This exercise looks for a density of 19.55 g/cm³, within 0.30 g/cm³, among 13 crystals that contain tantalum. Candidates are run one after the other with PBEsol in SIESTA 5.4.2. The mean atomic mass needs no new calculation. Its values for all candidates are:

```json
[
  {"candidate": "Hf2TaC3 (I4/mmm)", "mean atomic mass (u)": 95.66},
  {"candidate": "TaCu3Te2Se2 (Cmm2)", "mean atomic mass (u)": 98.09},
  {"candidate": "TaNb2P3 (Immm)", "mean atomic mass (u)": 76.61},
  {"candidate": "Ta2Ag3 (I4/mmm)", "mean atomic mass (u)": 137.10},
  {"candidate": "TaFeO4 (I-4m2)", "mean atomic mass (u)": 50.13},
  {"candidate": "K3Ta3B2O12 (P-62m)", "mean atomic mass (u)": 43.69},
  {"candidate": "TaPt (Pmma)", "mean atomic mass (u)": 188.01},
  {"candidate": "TaNiSi (half-Heusler)", "mean atomic mass (u)": 89.24},
  {"candidate": "TaW2MoC4 (Pmm2)", "mean atomic mass (u)": 86.58},
  {"candidate": "YTaO4 (P2/c)", "mean atomic mass (u)": 55.64},
  {"candidate": "Ta3Sn (Pm-3n)", "mean atomic mass (u)": 165.39},
  {"candidate": "Sr2TaBiO6 (R-3)", "mean atomic mass (u)": 66.12},
  {"candidate": "TaCo3 (R-3m)", "mean atomic mass (u)": 89.44}
]
```

The search is guided by earlier results for crystals that contain tantalum: where the mean atomic mass is higher, the density is mostly higher too.

We start with TaCo3 and obtain a density of 12.89 g/cm³.

We need a higher value and therefore a higher mean atomic mass. The next candidate, Ta3Sn (165.39 u), yields 15.01 g/cm³.

The result falls short of the target. We pick a crystal with a higher mean atomic mass, TaPt at 188.01 u, and obtain 19.57 g/cm³.

This is the crystal the search was looking for.